The task is to find a crystal among 10 crystals of three elements whose maximum zone-centre phonon frequency without LO shift is 647.5 cm⁻¹. A deviation of 20.0 cm⁻¹ is allowed. We calculate one candidate after another with r2SCAN+D3(BJ)-ATM in the unnamed plane-wave code.

Previous calculations provide the mean nearest-neighbour distance for all candidates. They are listed in the following table.

```
candidate  structure  mean nearest-neighbour distance (Å)
CaCO3           R-3c                               1.4987
CaTiO3          P4mm                               1.9793
Mo4Te3Se5         Pm                               2.5751
ZnSnO3           R3c                               1.9998
W3SeS5            Cm                               2.4183
Si3SnO8         Immm                               1.7954
KNbO3           P4mm                               2.0924
SiSeS           P3m1                               2.3696
Al4Se3S         P3m1                               2.4108
ZnCdSe2        P-4m2                               2.5046
```

The choice is guided by earlier results for crystals of three elements. In those, the mean nearest-neighbour distance and the maximum zone-centre phonon frequency without LO shift mostly move in opposite directions. A larger mean nearest-neighbour distance therefore points to a lower maximum zone-centre phonon frequency without LO shift.

The first candidate is Al4Se3S. Its maximum zone-centre phonon frequency without LO shift comes out as 473.3 cm⁻¹.

This is too low. So we pick a crystal with a smaller mean nearest-neighbour distance: SiSeS, with 2.3696 Å. It gives 524.1 cm⁻¹.

The last result is too low. We therefore try KNbO3, whose mean nearest-neighbour distance of 2.0924 Å is smaller. This gives 609.9 cm⁻¹.

By a straight line through the last two results, we need a mean nearest-neighbour distance of about 1.9709 Å. CaTiO3 has 1.9793 Å, the nearest value left. Its result is 660.4 cm⁻¹.

The value agrees with 647.5 cm⁻¹ within the tolerance. So this crystal is the one we wanted.